We have 11 films with (11-20) faces and want the one whose ionisation energy is 5.170 eV, within 0.100 eV. Each candidate gets its own PBEsol calculation in GPAW, one after another. Before any of this, the structures had been relaxed with a different method, LDA. From earlier calculations we already know the band gap of each candidate, which is listed here:

\begin{tabular}{lrrr}
\hline
candidate & crystal structure & film & band gap (eV) \\
\hline
GaInAsN(11-20) & R3m & 3.6 Å & 1.559 \\
CdPbTeSe(11-20) & R3m & 6.4 Å & 1.626 \\
LiZnSb(11-20) & P6\_3mc & 4.3 Å & 0.951 \\
Na2YScF8(11-20) & – & 8 Å, Sc at the surface & 6.539 \\
GaAlP2(11-20) & P3m1 & 9.6 Å & 1.612 \\
CsICl2(11-20) & R-3m & 9.0 Å & 2.038 \\
HfSiC2(11-20) & P3m1 & 10.0 Å & 1.347 \\
Ga2SbP(11-20) & R3m & 8.1 Å & 0.869 \\
GaInN2(11-20) & P3m1 & 5.0 Å & 0.631 \\
BiSb(11-20) & R3m & 6.6 Å & 0.224 \\
NaYF4(11-20) & – & 8 Å, Y at the surface & 6.158 \\
\hline
\end{tabular}

For films with (11-20) faces, earlier results show that the band gap and the ionisation energy mostly rise together, with a larger band gap going along with a higher ionisation energy, and that guides the search.

Beginning with GaAlP2(11-20), we get an ionisation energy of 5.639 eV. We're above the target, so we pick LiZnSb(11-20), whose band gap of 0.951 eV is smaller. That gives 4.293 eV. Drawing a straight line through the last two points, the target should sit near a band gap of 1.382 eV. The closest remaining candidate is HfSiC2(11-20), at 1.347 eV, which gives 3.800 eV. That went the wrong way: HfSiC2(11-20) takes us further from the target, which shows the band gap alone doesn't decide it. We keep going. We're below the target, so we pick GaInAsN(11-20), whose band gap of 1.559 eV is larger. That gives 5.144 eV. That matches the target of 5.170 eV, so this is the crystal the search was after.